The aim is to find the biaxial strain in the (001) plane at which IrSn4 (Ccce) has a strain normal to the plane of -0.54 % (tolerance 0.10 %). Calculations were run with r2SCAN in VASP 6.6.1. The available settings are limited to -1.5, -0.75, +0.75 and +1.5 %.

A first calculation at -0.75 % returns 0.61 %. It is known that a crystal that is stretched in a plane usually gets thinner across it. As the value at this point was too high, +1.5 % was chosen next and returned -1.06 %.

A straight line through the last two runs reaches the target at about +0.80 %. The nearest available setting is +0.75 %, which gives -0.51 %. The value is accepted, being within the tolerance, and the search ends.